**Sc4AlN5 (I4/mmm): steering its minimum direct gap with the pressure**

The task is to find the pressure at which Sc4AlN5 (I4/mmm) has a minimum direct gap of 0.409 eV, within 0.004 eV. Calculations with r2SCAN, run in the unnamed code, provide the answer. The available runs cover 0, 2.5, 5, 7.5 and 10 GPa and nothing in between.

At 0 GPa, the first calculation yields 0.464 eV. An extreme setting was tried first, and the result was too high. The settings on the far side of it do not exist, so the search turns to 2.5 GPa. This run gives 0.443 eV. Drawing a straight line through the last two points puts the target near 6.5 GPa. The closest setting we can use is 7.5 GPa, and it yields 0.400 eV. The results at 2.5 GPa and 7.5 GPa bracket the target. A run at 5 GPa, between them, yields 0.421 eV. The result for 5 GPa and the result for 7.5 GPa lie on either side of 0.409 eV, and these two settings are neighbours, so nothing in between is available. Neither value is within the tolerance. The closest is 0.400 eV, obtained with 7.5 GPa, and a straight line between the two results reaches the target at about 6.4 GPa.